**Which of the crystals that contain molybdenum has the wanted phonon-limited resistivity at 300 K**

Which of 16 crystals that contain molybdenum has a phonon-limited resistivity at 300 K of 44.8 μΩ cm, within 2.0 μΩ cm? The phonon-limited resistivity at 300 K is calculated for one candidate at a time with PBEsol in the unnamed code.

The Drude plasma energies of the candidates come from earlier calculations. They are as follows.

```
candidate   structure  Drude plasma energy (eV)
TaNbMo           P3m1                     7.598
TiMoN            P3m1                     4.896
WMoSiGe          Pmm2                     3.423
CoMoSi4        P4/mmm                     4.035
VMoSiC           P3m1                     3.695
ZrTa2MoSi2       Fmm2                     2.827
Pt5Mo           P-62m                     3.960
Ta3Mo          P4/mmm                     8.191
RhIrWMo          Pmmm                     7.174
Ru2WMo         P4/mmm                     8.708
Ta2Mo2CN        I-4m2                     4.303
MoB2         I4_1/amd                     7.164
TaWMoP3            R3                     4.962
VMoN             Imma                     3.603
NbWMo            I4mm                     7.249
AlWMoC           P3m1                     4.188
```

Among crystals that contain molybdenum, those with a higher Drude plasma energy mostly have a lower phonon-limited resistivity at 300 K. The search uses this as a guide. The first run is for CoMoSi4. Its phonon-limited resistivity at 300 K is 35.9 μΩ cm. Below the target. The search turns to ZrTa2MoSi2, whose Drude plasma energy is 2.827 eV, a lower value. Its result is 46.1 μΩ cm. The search ends with this crystal, after two runs. Its result is within the tolerance.